Choosing the pressure that gives Co2Ni2RuSi10 (I4mm) a wanted mean nearest-neighbour distance

Here the task is to find which pressure gives Co2Ni2RuSi10 (I4mm) a mean nearest-neighbour distance of 2.29 Å, within 0.01 Å, and PET-MAD-S 1.6 calculations in UPET 0.3.1 do the work. Now, runs can be done at 0, 4, 8 and 12 GPa, but not at any other setting.

Beginning at 0 GPa, the result is 2.31 Å. What we have so far is too high. Physics helps here: pressure usually brings the atoms closer together. Following that, the next setting is 4 GPa, and it gives 2.29 Å. That result is within the tolerance, and the search ends.